The aim is to find the pressure at which the band gap of AlGa2BN4 (Cm) reaches 1.892 eV, within 0.008 eV. Calculations with PBE in GPAW are used. The crystal structures were relaxed beforehand with rVV10. Results can be obtained for 0, 1.5, 3, 4.5 and 6 GPa, but not for intermediate or other settings.

We start at 4.5 GPa and obtain 1.909 eV. Since the value is too high and one point gives no direction, 1.5 GPa is tried next, giving 1.975 eV. That step led away from the target. Reversing to 6 GPa gives 1.867 eV. The target of 1.892 eV lies between the results for 4.5 GPa and 6 GPa, which are neighbouring settings, yet neither result is within tolerance. The search ends without a match. The nearest result, 1.909 eV, comes from 4.5 GPa. Linear interpolation places the target at about 5.1 GPa.